# Search among crystals that contain bismuth for a given maximum zone-centre phonon frequency without LO shift

Using MACE-MPA-0+D3(BJ) in MACE, candidates from 12 crystals that contain bismuth are calculated in turn to find a maximum zone-centre phonon frequency without LO shift of 711.7 cm⁻¹, within 20.0 cm⁻¹.

Earlier calculations give the bulk modulus of every candidate:

```
candidate	structure	bulk modulus (GPa)
BiSbTeSe2	C2/m	35
GaIn3Bi2As2	P-4m2	50
BiSb3Te3Se3	Cm	33
Lu2GaBiO6	P-6m2	155
Bi2Sb2Te5Se	R3m	38
LaAl2BiO6	P-3m1	157
La2TiBiO6	R3	88
LaSc2BiO6	R3	114
Ba6Na2BiAsO12	R-3	77
Bi2Sb2Te3Se3	Pm	31
AlGaBi2O6	R-3	132
Bi2Sb2Te3Se3	C2/m	33
```

Among crystals that contain bismuth, a higher bulk modulus has mostly gone with a higher maximum zone-centre phonon frequency without LO shift in earlier results, so that guides which candidate to try.

1. Starting with AlGaBi2O6: 682.0 cm⁻¹.
2. To raise the result, the next crystal has a higher bulk modulus: Lu2GaBiO6, at 155 GPa. Its calculation gives 719.1 cm⁻¹.

This is the crystal sought, and the search ends.